We look for the pressure at which Os (diamond) has a shortest interatomic distance of 2.380 Å. A deviation of up to 0.002 Å is accepted. The calculations use PBE in the unnamed plane-wave code. The available settings are limited to -2, -1, 0, 0.3, 0.7, 1.5, 3, 5, 7.5 and 10 GPa.

The search starts at 0 GPa. The result is 2.406 Å.

The last value was too high. It is known that pressure usually brings the atoms closer together. We therefore try 0.3 GPa. With this setting the result is 2.405 Å.

A straight line through the two latest runs suggests about 7.80 GPa. The run is made at 7.5 GPa, the closest available setting. It gives 2.379 Å.

That meets the target of 2.380 Å. No further runs are needed.